Biaxial strain in the (0001) plane as a control of the mean nearest-neighbour distance in AlGaInSb3 (P3m1)

We determine the biaxial strain in the (0001) plane at which the mean nearest-neighbour distance of AlGaInSb3 (P3m1) reaches 2.691 Å, within 0.001 Å, using AM05 calculations in Quantum ESPRESSO. Calculations are available only at 0, +0.5, +1 and +1.5 %.

We begin at +0.5 %, which gives 2.688 Å. It is known that stretching a crystal usually moves its atoms apart. As the result was too low, the search moved to +1 % and obtained 2.691 Å. This value falls within the tolerance, and no further runs are needed.